# Screening crystals that contain indium by minimum direct gap

Which of 8 crystals that contain indium had a minimum direct gap of 2.125 eV, within 0.100 eV? We calculated one candidate after another with PBEsol0 in VASP 6.6.1. Structural relaxation had been done separately, with r2SCAN. For guidance, the mean atomic mass was already available for every candidate, as listed.

```
candidate          mean atomic mass (u)
MgGaInO4 (R3m)                    38.98
AlIn2SbAs2 (Cm)                   88.04
LuInO3 (R-3)                      67.56
LiInO2 (R-3m)                     38.44
GaInAg2O4 (P-3m1)                 58.03
Sc2In2N3F3 (C2)                   41.86
AlIn4N5 (R3m)                     55.63
Ga3In3Sb5P (Pm)                   99.45
```

The choice was guided by earlier results for crystals that contain indium: a higher mean atomic mass mostly went with a smaller minimum direct gap.

1. We started with AlIn4N5, which gave 1.507 eV.
2. Since the result was too low, we chose MgGaInO4, with a lower mean atomic mass of 38.98 u. It gave 4.470 eV.
3. The value exceeded the target, so we moved to a higher mean atomic mass and took Sc2In2N3F3 (41.86 u), which gave 3.792 eV.

The search ended without a match. Going by the results so far and the rule that guided the search, the wanted crystal should have had a mean atomic mass between 41.86 u and 55.63 u, but none of the untried candidates fell in that range. The closest result was that of AlIn4N5, at 1.507 eV.